This search seeks the biaxial strain in the (100) plane for which LuScTa2O8 (P2) has a minimum direct gap of 5.500 eV, with a tolerance of 0.004 eV. Each run is an r2SCANh calculation performed in VASP. The calculations were performed on structures that had been relaxed with r2SCAN beforehand. Calculations are available only at the following settings: -0.75, 0, +0.75 and +1.5 %.

At −0.75 %, the initial calculation yields 5.559 eV.
The initial calculation was made at an extreme setting and produced a value above the target. This leaves only settings on one side, and the search proceeds to 0 %, for which the result is 5.528 eV.
Drawing a straight line through the two most recent points, one expects the target at roughly +0.68 %. The run at +0.75 %, the nearest available setting, gives 5.499 eV.
This is within the tolerance around the target, and no further runs are needed. The search required three runs in total.

The runs described above are listed below in the order in which they were carried out.

| strain (%) | minimum direct gap (eV) |
|---|---|
| −0.75 | 5.559 |
| 0 | 5.528 |
| 0.75 | 5.499 |